The question is which biaxial strain in the (010) plane gives NbInO4 (Cmmm) a density of 6.13 g/cm³, within a tolerance of 0.01 g/cm³. Each step is a calculation with PBEsol, carried out in GPAW. Runs are available at 0, +1.2, +2.4 and +3.6 % and at no other settings.

The search begins at +2.4 %, where the result is 5.93 g/cm³. So far the result is too low. Physics offers a guide here: stretching a crystal usually lowers its density. Following that hint, the next run uses 0 % and yields 6.13 g/cm³. That is within the tolerance, so the search ends there, after two runs.